The question addressed here is at which biaxial strain in the (001) plane the volume per atom of Al2Ni2CuAg (Amm2) comes to 15.45 Å³ within 0.04 Å³. Calculations with AM05 in SIESTA provide the answer. Runs can be carried out at 0, +1.2, +2.4 and +3.6 %, and at no other setting.

The opening run is made at 0 % and gives 14.93 Å³. The value obtained so far is too low. Since stretching a crystal usually gives it more volume, the next run uses +2.4 %, which gives 15.46 Å³. The result therefore matches the target of 15.45 Å³ within the tolerance, and no further runs are needed. Interpolation between the runs places a value of exactly 15.45 Å³ at about +2.35 %.